# Setting the pressure for a target density in Pt (fcc)

Which pressure brings the density of Pt (fcc) to 21.974 g/cm³, give or take 0.020 g/cm³? Runs with PBEsol in GPAW 26.7.0 settle it. The available runs cover 0, 1.5, 3, 4.5 and 6 GPa and nothing in between.

A first run at 0 GPa returns 21.537 g/cm³.

So far the result is too low, and pressure raises the density. That points the search toward 3 GPa, where the value becomes 21.759 g/cm³.

Drawing a straight line through the last two points puts the target near 5.9 GPa. The closest setting we can use is 6 GPa, and it yields 21.971 g/cm³.

With 21.971 g/cm³ at 6 GPa, the target is reached, after three runs.